### Tuning the isotopically pure lattice thermal conductivity at 300 K of BAs (zinc blende) by biaxial strain in the (110) plane

The question for BAs (zinc blende) is which biaxial strain in the (110) plane puts its isotopically pure lattice thermal conductivity at 300 K at 1498.95 W/(m K), allowing 30.00 W/(m K) either way. We find out with r2SCAN calculations in VASP. Calculations were possible only at -1, 0, +1 and +2 %.

The search begins at 0 %, with a result of 1669.12 W/(m K). This is too high, but a single point does not show the direction, so we make a second run at +1 %. The result is 1567.42 W/(m K).

The straight line through the last two points meets the target at roughly +1.7 %. At +2 %, the closest available setting, the result is 1435.94 W/(m K). The settings +1 % and +2 % are neighbours, and the target of 1498.95 W/(m K) lies between their results, yet neither result falls within the tolerance. The closer of the two is +2 %, with 1435.94 W/(m K). A straight line between the two results reaches 1498.95 W/(m K) at about +1.5 %.